# Identifying, among crystals that contain niobium, a crystal with a specified maximum zone-centre phonon frequency without LO shift

Which of 14 crystals that contain niobium has a maximum zone-centre phonon frequency without LO shift of 263.77 cm⁻¹, to within 20.00 cm⁻¹? To answer this, the maximum zone-centre phonon frequency without LO shift is calculated with PBEsol in the unnamed code for one candidate at a time.

Previous calculations supply the following values of the mean nearest-neighbour distance for the candidates.

| candidate | mean nearest-neighbour distance (Å) |
|---|---|
| TaNb (Cmmm) | 2.84 |
| NbAl3Ni2 (P4/mmm) | 2.53 |
| TiNbAlC (P-6m2) | 2.30 |
| RbKNb2O6 (R3m) | 2.07 |
| TiNb2N3 (P-6m2) | 2.18 |
| Nb6CN2 (P-31m) | 2.15 |
| Nb4AlSiN2 (P-6m2) | 2.32 |
| NbInS4 (I-4) | 2.31 |
| TiTaNb2 (Heusler) | 2.82 |
| TiNb2Al (P4/mmm) | 2.80 |
| Sr2ScNbO6 (C2/c) | 2.11 |
| Nb4SiC3 (P6_3/mmc) | 2.25 |
| Nb2W2CN3 (P3m1) | 2.17 |
| HfNbRu2N4 (P3m1) | 2.02 |

Among crystals that contain niobium, a larger mean nearest-neighbour distance has in earlier results mostly gone together with a lower maximum zone-centre phonon frequency without LO shift. The search draws on this tendency.

The first candidate is HfNbRu2N4, for which the maximum zone-centre phonon frequency without LO shift comes out as 640.05 cm⁻¹. Since the value exceeds the target, the next candidate should have a larger mean nearest-neighbour distance. The choice falls on NbAl3Ni2 (2.53 Å), which gives 361.02 cm⁻¹. Drawing a straight line through the two most recent results, the target corresponds to a mean nearest-neighbour distance of approximately 2.71 Å. The closest remaining candidate is TiNb2Al, at 2.80 Å, which gives 306.63 cm⁻¹. The result lies above the target. A candidate with a larger mean nearest-neighbour distance is therefore selected, namely TaNb, at 2.84 Å, and its calculation yields 171.89 cm⁻¹. This result is too low, so a crystal with a smaller mean nearest-neighbour distance is taken next: TiTaNb2, with a mean nearest-neighbour distance of 2.82 Å. It gives 210.45 cm⁻¹. On the basis of the results obtained so far and the criterion that guided the search, the desired crystal would be expected to have a mean nearest-neighbour distance between 2.80 Å and 2.82 Å. None of the remaining candidates falls within this interval, and the search therefore ends without a match. The closest result was that of TiNb2Al, at 306.63 cm⁻¹.